It was to be found which of 9 films with (010) faces reaches an electron affinity of 3.936 eV, within 0.060 eV. For this, the candidates were calculated one at a time with PBE, using GPAW 26.7.0. From earlier calculations, the following values of mean nearest-neighbour distance are available for the candidates:

| candidate | crystal structure | film | mean nearest-neighbour distance (Å) |
|---|---|---|---|
| In3SbAsP(010) | Cm | 8.9 Å | 2.626 |
| Ge2SnN4(010) | P2_1/m | 4.8 Å | 1.858 |
| AlInCu2O4(010) | C2/m | 4.6 Å | 1.872 |
| NbAlO4(010) | Cmmm | 6.6 Å | 1.893 |
| In3AsP2(010) | Imm2 | 12.8 Å | 2.576 |
| AlGaInAs3(010) | Imm2 | 8.3 Å | 2.508 |
| Pb5Se2S3(010) | Immm | 6.1 Å | 2.744 |
| Na2S(010) | Pnma | 8.6 Å | 2.709 |
| Al3Ga3Bi2SbAs3(010) | Cm | 6.4 Å | 2.551 |

Earlier results for films with (010) faces show that those with a larger mean nearest-neighbour distance mostly have a smaller electron affinity, and this was used to guide the choice of candidates.

The first candidate taken was AlInCu2O4(010), and its electron affinity came out as 4.342 eV. Too high a result was obtained, and the next candidate, NbAlO4(010), was picked for its larger mean nearest-neighbour distance of 1.893 Å. Its result is 4.181 eV. The result exceeded the target, and AlGaInAs3(010), whose mean nearest-neighbour distance was 2.508 Å, was chosen for its larger mean nearest-neighbour distance. It gave 3.935 eV. This lies within the tolerance, and the search was stopped after three runs, with this crystal as the result.